Finding the pressure that gives SrF2 (fluorite) a target mean nearest-neighbour distance

This search asks at which pressure the mean nearest-neighbour distance of SrF2 (fluorite) reaches 2.4611 Å, within 0.0050 Å. PBEsol calculations in Quantum ESPRESSO 7.5 answer it. A run is possible at 0, 3, 6 and 12 GPa, and at no setting in between or beyond.

We start at 0 GPa and obtain 2.4930 Å. Because the value is too high and pressure usually brings the atoms closer together, the search chooses 3 GPa next. That run returns 2.4618 Å. The result is close enough to the target, and no further run is needed.